Screening crystals that contain nickel for a target mean nearest-neighbour distance

This memo covers a search through 9 crystals that contain nickel for a mean nearest-neighbour distance of 2.1453 Å, with a tolerance of 0.0200 Å. I run PBEsol calculations in VASP 6.6.1 on one candidate at a time.

The mean atomic mass of each candidate is known in advance, as listed here.

| candidate | structure | mean atomic mass (u) |
|---|---|---|
| Fe2Co3Ni2Pt7 | P4mm | 127 |
| MnNiO3 | R-3 | 32 |
| InNiBr3 | Pnma | 83 |
| La2NiBiO6 | P4/mmm | 64 |
| Ni2PCl | P3m1 | 46 |
| Al2NiCu2Rh3 | Fmm2 | 69 |
| NbGaNi2 | P4/mmm | 70 |
| HfCoNiSi2 | C2/m | 70 |
| NiCu | NiAs type | 61 |

For crystals that contain nickel, earlier results link a higher mean atomic mass to a larger mean nearest-neighbour distance in most cases. That guided which candidate I took.

I began with Fe2Co3Ni2Pt7. Its mean nearest-neighbour distance comes out as 2.6197 Å.

That is too high, so the next candidate should have a lower mean atomic mass. I chose InNiBr3, whose mean atomic mass is 83 u. It gives 2.6261 Å.

This is against the rule of thumb: InNiBr3 lies further from the target than before. Other factors besides mean atomic mass play a part, so I keep searching. Since the result is above the target, I picked a crystal with a lower mean atomic mass: MnNiO3, at 32 u. It gives 1.8760 Å.

A straight line through the last two results puts the target at a mean atomic mass of about 50 u. Of the remaining candidates, Ni2PCl comes nearest (46 u), and it gives 2.1463 Å.

That is within tolerance of the target, so this is the crystal the search was for.